For Ba2HfTiO6 (P4/mmm), the question was which shear strain between [100] and [001] would bring the band gap to 2.27 eV, within 0.01 eV. Runs with PBEsol in VASP 6.6.1 were made to settle it. Only 0, +1.12, +2.25 and +3.38 % were open to calculation, so the answer had to be chosen from among these values.

The search started with a run at +3.38 %, which gave 2.20 eV.

With the first run at the end of the available range and its result too low, every remaining candidate lay on one side. We took +2.25 % next and obtained 2.23 eV.

A straight line through the last two runs reached the target at about +0.7 %. The nearest available setting was +1.12 %, which gave 2.27 eV.

The result was close enough to 2.27 eV, within the tolerance, and the search stopped here.